**SnO2 (rutile): adjusting thickness of a film with (100) faces to reach a set minimum direct gap**

To find the thickness of a film with (100) faces at which the minimum direct gap of SnO2 (rutile) comes to 1.418 eV within 0.020 eV, we ran PBEsol calculations in VASP. Calculations could be set up at 4.8, 7.2, 9.5 and 11.9 Å and at no other settings.

The first run, at 4.8 Å, gave 1.913 eV. After the first run at the end of the range gave too high a value, the only settings left were on one side of it. We ran 7.2 Å next. The result was 1.715 eV. The direction was right, but the step fell short. We went further, to 11.9 Å, and got 1.421 eV. This was close enough to 1.418 eV, which ended the search after three runs.